At which strain along [100] under uniaxial stress does the volume per atom of CoPtSi2 (Pmc2_1) reach 13.38 Å³, within 0.01 Å³? Calculations with PET-OMat-S in UPET answer this. We are restricted to the settings -2.4, -1.2, 0, +1.2 and +2.4 %, since these are the only ones for which calculations can be run.

The search starts at 0 %, where the calculation gives 13.45 Å³.
The value so far is too high. Since stretching a crystal usually gives it more volume, the next setting lies on the side that corrects this, and it is -1.2 %. It gives 13.42 Å³.
A straight line through the last two runs reaches the target at about -2.8 %. The nearest setting available is -2.4 %, which gives 13.38 Å³.
The target of 13.38 Å³ is thus met within the tolerance, and the search ends.